# Search over biaxial strain in the (0001) plane for a target volume per atom in WMoTe2SeS (P3m1)

The target is a volume per atom of 22.40 Å³ for WMoTe2SeS (P3m1), within 0.03 Å³. To find the biaxial strain in the (0001) plane that gives it, runs with rev-vdW-DF2 in VASP 6.6.1 were made. Calculations can only be run at 0, +0.5, +1 and +1.5 %.

Starting at 0 %, the calculation yields 22.00 Å³.

So far the value is too low. Since stretching a crystal usually gives it more volume, the next setting lies on the side that corrects this, and +1 % gives 22.34 Å³.

Moving further in the same direction, to +1.5 %, yields 22.51 Å³.

No setting reaches the target. The results for the neighbouring settings +1 % and +1.5 % lie on either side of 22.40 Å³, but neither is within the tolerance. Closest is +1 %, at 22.34 Å³. A straight line between the two results crosses 22.40 Å³ at about +1.18 %.

For reference, the complete set of runs is tabulated here in chronological order.

| strain (%) | volume per atom (Å³) |
|---|---|
| 0 | 22.00 |
| 1 | 22.34 |
| 1.5 | 22.51 |